This section seeks the strain along the line at right angles to a shortest lattice vector under uniaxial stress that brings the film height of PbIF (single layer) to 6.09 Å, within 0.01 Å. The calculations are done with LDA in SIESTA. Only the settings -1, 0, +1 and +2 % were available for the runs.

First, -1 % is tried, giving 6.13 Å.

A value that is too high at an end of the range leaves just one direction to go. So the search moves to 0 %. This run gives 6.09 Å. With this value inside the tolerance, the search is complete after two runs.